# A screen of crystals of space group R-3m by elastic constant C11

The candidates are 15 crystals of space group R-3m, and the target is an elastic constant C11 of 559 GPa, within 10 GPa. Calculations with MACE-MPA-0 in MACE treat them one at a time.

Earlier calculations provide the mean nearest-neighbour distance of all candidates, as summarized below.

| candidate | mean nearest-neighbour distance (Å) |
|---|---|
| Nb2CO | 2.2129 |
| Mg2ScAl3O8 | 1.9594 |
| CaZrSb2 | 3.0028 |
| Al4Rh | 2.6402 |
| Mg3Cu2O5 | 2.1222 |
| YSc2InN4 | 2.3161 |
| Mg3ZnO4 | 2.1280 |
| TiNiSi4 | 2.3822 |
| Cd6Sb3As | 2.8366 |
| HfSi5N8 | 1.8538 |
| Nb3Sb2 | 2.8642 |
| Zn2Al3InO8 | 1.9686 |
| Hf5Si4N | 2.5545 |
| Mn2GaCdNi4 | 2.4877 |
| TiCrC2 | 2.0559 |

Within crystals of space group R-3m, those with a larger mean nearest-neighbour distance have mostly shown a lower elastic constant C11 in earlier results, and the selection follows this rule.

1. The search opens with Cd6Sb3As, at 38 GPa.
2. The next candidate, Mg2ScAl3O8, has a smaller mean nearest-neighbour distance of 1.9594 Å, chosen because the last result was too low. Its result is 303 GPa.
3. This is too low, so a crystal with a smaller mean nearest-neighbour distance is next: HfSi5N8, with 1.8538 Å. It gives 565 GPa.

This is the crystal sought, and the search ends.